### Which strain along [1-100] under uniaxial stress gives GaInP2 (P3m1) the wanted band gap

PBE calculations in SIESTA are used to find the strain along [1-100] under uniaxial stress that gives GaInP2 (P3m1) a band gap of 0.669 eV. A result within 0.004 eV counts as a match. No setting other than -3, -2, -1 and 0 % is open for a run.

First run: 0.693 eV at 0 %.

The search began at the end of the range. That first value was too high. So the remaining settings all lie on one side. Next comes -1 %, which gives 0.670 eV.

This is within the tolerance of the target. The search ends.